# Finding the strain along [111] under uniaxial stress at which CeZrNi4 (F-43m) reaches a target volume per atom

We determine at what strain along [111] under uniaxial stress the volume per atom of CeZrNi4 (F-43m) comes to 14.757 Å³ within a tolerance of 0.008 Å³. The calculations are carried out with SevenNet-0 in SevenNet. The setup permits computations at 0, +1, +2 and +3 %, and no further settings are included in the series.

A first calculation at 0 % gives a value of 14.697 Å³. As the current result is too low and stretching a crystal usually gives it more volume, the search continues on the side this indicates, with +2 %. That run gives 14.776 Å³. The target is enclosed by the values at 0 % and +2 %. A run at the intermediate setting +1 % gives 14.734 Å³. Between the neighbouring settings +1 % and +2 % the result passes the target of 14.757 Å³, but neither lies within the tolerance, so no setting is found. The nearest is +2 %, which gives 14.776 Å³. A linear interpolation between the two results reaches the target at roughly +1.5 %.